We want the mean nearest-neighbour distance of Sc3AlIn2N6 (C2/m) to be 2.1624 Å, give or take 0.0030 Å. The setting we change is the biaxial strain in the (001) plane. Each run is a PBE calculation in VASP 6.6.1. Only a fixed set of settings can be run: -1.5, 0, +1.5 and +3 %.

The first run, at +3 %, gives 2.2208 Å. With the value too high, we look to what we know: stretching a crystal usually moves its atoms apart. This points to 0 %, which gives 2.1890 Å. A straight line through the last two runs reaches the target at about −2.5 %. The nearest available setting is −1.5 %. It gives 2.1641 Å. Good, that is within the tolerance. No more runs are needed.